**Which of the crystals of space group R3 that contain oxygen has the wanted band gap**

We searched 11 crystals of space group R3 that contain oxygen for one with a band gap of 3.01 eV, within 0.10 eV, computing the band gap of each candidate in turn with optB86b-vdW in VASP. All structures were relaxed with PBE before these calculations. The candidates and their known mean atomic mass are as follows.

| candidate | mean atomic mass (u) |
|---|---|
| AlBi3O6 | 75 |
| HfZn2GeO6 | 48 |
| AlIn3O6 | 47 |
| HfZn2PbO6 | 61 |
| HfZn2SnO6 | 52 |
| Li2HfWO6 | 47 |
| AlGa3O6 | 33 |
| Nb2Ag2Se3O3 | 69 |
| MnBiO3 | 62 |
| Sc3AlO6 | 26 |
| HfZn2SiO6 | 43 |

In earlier results for crystals of space group R3 that contain oxygen, the band gap was mostly smaller where the mean atomic mass was higher. The search uses this as a guide.

A first calculation for HfZn2SnO6 yields a band gap of 2.53 eV. As this falls short of the target, we moved to AlIn3O6, a crystal with a lower mean atomic mass (47 u), which gives 1.63 eV. The outcome for AlIn3O6 runs against the rule of thumb, showing that the mean atomic mass does not account for everything. The search continued. Since the result is too low, we chose AlGa3O6, whose mean atomic mass is lower at 33 u, and obtained 3.05 eV. The target, 3.01 eV, is thus matched within the tolerance, and the search ends with this crystal after three runs.